# Which of the crystals of space group P4/mmm has the wanted mean nearest-neighbour distance

Among 10 crystals of space group P4/mmm, one with a mean nearest-neighbour distance of 2.39 Å, within 0.03 Å, is sought. Calculations with SevenNet-l3i5 in SevenNet are run one candidate at a time. The table below gives the mean atomic mass of each candidate, which is already known.

```json
[
  {"candidate": "ZrTiSn2O6", "mean atomic mass (u)": 47},
  {"candidate": "Cd6TeSe2S3", "mean atomic mass (u)": 88},
  {"candidate": "GaNi5As", "mean atomic mass (u)": 63},
  {"candidate": "TiGe3O6", "mean atomic mass (u)": 36},
  {"candidate": "Al4CoRhRu2", "mean atomic mass (u)": 59},
  {"candidate": "BaZr2SnO6", "mean atomic mass (u)": 53},
  {"candidate": "NiPt2Sn", "mean atomic mass (u)": 142},
  {"candidate": "CoMoSi4", "mean atomic mass (u)": 45},
  {"candidate": "LaGa2BiO6", "mean atomic mass (u)": 58},
  {"candidate": "TiInP2", "mean atomic mass (u)": 56}
]
```

For crystals of space group P4/mmm, earlier results link the mean atomic mass and the mean nearest-neighbour distance. A higher mean atomic mass mostly means a larger mean nearest-neighbour distance. The choice of candidates follows this rule.

For BaZr2SnO6, the first candidate, the calculated mean nearest-neighbour distance is 2.28 Å. The value falls short of the target. GaNi5As, whose mean atomic mass is higher at 63 u, is calculated next. It gives 2.40 Å. This matches the target of 2.39 Å. The search stops with this crystal.